**Looking for the right elastic constant C11 among crystals of space group P4/nmm**

Among 9 crystals of space group P4/nmm, we calculate the elastic constant C11 of one candidate at a time with PET-OMAD-S in UPET, looking for one within 6.00 GPa of 54.29 GPa. The table below collects the volume per atom of each candidate, taken from earlier calculations.

| candidate | volume per atom (Å³) |
|---|---|
| KNaTe | 34.15 |
| ZrTaSi | 17.81 |
| TaSiAs | 15.84 |
| CsLiTe | 33.77 |
| CsLiS | 24.97 |
| CsLiSe | 27.92 |
| CsMgBi | 37.28 |
| KLiS | 20.98 |
| PbIF | 26.44 |

For crystals of space group P4/nmm, earlier results show that volume per atom and elastic constant C11 tend to move in opposite directions: a larger volume per atom mostly means a lower elastic constant C11. We use this to pick the next candidate.

1. ZrTaSi goes first, and its elastic constant C11 comes out at 176.78 GPa.
2. The value lies above the target. A crystal with a larger volume per atom should help, so PbIF (26.44 Å³) is next, giving 49.69 GPa.

That settles it: this crystal is the one we were after.